## Screening crystals that contain palladium for a given Debye temperature

This section looks for a Debye temperature of 497.44 K, within 6.00 K, among 9 crystals that contain palladium. We compute the Debye temperature of each candidate separately, with PET-OMat-S in UPET.

Earlier calculations provide the volume per atom for each candidate, as listed in the table.

| candidate | structure | volume per atom (Å³) |
|---|---|---|
| Sr2Au3PdGe4 | I2_12_12_1 | 21.7 |
| Pd2Pt4Si2Ge | Immm | 16.2 |
| CoAgPdSn | Pm | 16.4 |
| Pd3Pt2 | C2/m | 15.4 |
| PdPt3Si4 | P-1 | 15.3 |
| Co2PdRuGe4 | Pm | 14.6 |
| PdPt2IrSi4 | Pm | 15.0 |
| CoPdPt | P3m1 | 14.2 |
| Cr2CoPd | P4/mmm | 12.2 |

Among crystals that contain palladium, earlier results link a larger volume per atom to a lower Debye temperature in most cases. This guides the search.

For Co2PdRuGe4, the first candidate, the Debye temperature is 362.85 K. Too low. The next candidate should have a smaller volume per atom. Cr2CoPd, at 12.2 Å³, gives 500.39 K. This is the crystal that was sought.